Calculations with PET-MAD-S 1.6 (UPET) were used to establish which strain along [0001] under uniaxial stress brings the mean nearest-neighbour distance of Hf4TiC2N3 (R3m) to 2.234 Å, with a tolerance of 0.001 Å. Runs are restricted to -1.5, -0.75, 0, +0.75 and +1.5 %.

The first run, at -0.75 %, gives 2.236 Å.

It is known that stretching a crystal usually moves its atoms apart. With the current value too high, -1.5 % is chosen next and yields 2.234 Å.

The result meets the target of 2.234 Å within the tolerance, which ends the search.